### Worked example: searching crystals of space group F-43m for a given shear modulus

The task is to find, among 10 crystals of space group F-43m, a crystal whose shear modulus is 30 GPa within 2 GPa. Each candidate is computed in turn with MACE-MPA-0+D3(BJ) in MACE.

The formation energy of each candidate is known from earlier calculations and is listed in the table below.

```
candidate	formation energy (eV/atom)
SrMgFeH6	-0.4694
MgIn4CdO8	-1.8719
ZnAl4CdO8	-2.7319
ZnIn4CdO8	-1.6856
AlInBi2	0.1386
MgZnIn4O8	-1.9110
ZnGa4CdO8	-1.9188
HfMnIrGe	-0.4439
Mg4SiSnO8	-2.7197
ZrSiO4	-3.0084
```

Here we rely on earlier results for crystals of space group F-43m, in which a higher formation energy mostly goes together with a lower shear modulus.

For Mg4SiSnO8, the first candidate, the result is 85 GPa. Too high, then. Next is HfMnIrGe, whose formation energy of -0.4439 eV/atom is higher, and it yields 31 GPa. Since this crystal meets the target, the search is complete after two runs.